### Search for a given density among crystals that contain molybdenum

Which of 8 crystals that contain molybdenum has a density of 5.57 g/cm³, within a tolerance of 0.10 g/cm³? To answer this, the density is computed for each candidate in turn with PBE in VASP. Each candidate's mean atomic mass has been determined previously and is shown below.

| candidate | mean atomic mass (u) |
|---|---|
| CrMo3 (Cu3Au type) | 84.96 |
| MoSi7 (P1) | 36.57 |
| Mo3Si (P6mm) | 78.98 |
| TiMoGe4 (Cmmm) | 72.39 |
| LiMo2 (Pmma) | 66.28 |
| BeMo (NiAs type) | 52.48 |
| W3Mo (I4/mmm) | 161.87 |
| MoP (P4/mmm) | 63.46 |

For crystals that contain molybdenum, the mean atomic mass and the density have been found to rise together in most cases, which informs the selection of the next candidate.

1. For Mo3Si, the first candidate, the density is found to be 6.29 g/cm³.
2. This result is too high, so a crystal with a lower mean atomic mass is taken next: LiMo2, whose mean atomic mass is 66.28 u. It gives 5.61 g/cm³.

This crystal thus satisfies the condition of the search, which ends here.